We seek the share of Ir replaced by Ag for which the calculated lattice parameter a of Ir (fcc) equals 3.842 Å within 0.001 Å. All runs use PBEsol in the unnamed code. For this question, the available settings are 0, 1.85, 3.7 and 6.25 % only.

A first calculation at 0 % gives 3.830 Å.
Since the first run sat at the end of the available range and fell short of the target, the remaining candidates all lie on one side. 3.7 % is taken next and yields 3.837 Å.
A linear estimate gives about 6.3 %. The next run uses the nearest available setting, 6.25 %, and yields 3.842 Å.
The target is reached within the tolerance after three runs, and the search ends here.